Which of 11 crystals of space group I-4 has a minimum direct gap of 3.1 eV, within 0.1 eV? We calculate the minimum direct gap for one candidate at a time with r2SCAN in VASP 6.6.1. The crystal structures were relaxed with PBEsol before these calculations.

Each candidate's mean atomic mass is already available. The table lists it.

```
candidate	mean atomic mass (u)
GaInTe5	118
LiLaW2O8	53
CaZrHfPbO6	61
TiSi5N8	21
ZrSi5N8	25
BaMgWMoO8	47
BPS4	28
AlAsO4	28
Al2CuAgSe4	68
AlInCu2S4	50
LiIn2AgTe4	107
```

Within crystals of space group I-4, earlier results show that the minimum direct gap is mostly smaller when the mean atomic mass is higher. Candidates are chosen with this in mind. The search begins with AlInCu2S4, which gives 1.2 eV. We need a higher value and therefore a lower mean atomic mass. The next candidate, TiSi5N8 (21 u), yields 3.1 eV. This crystal is the one that was looked for, and the search ends.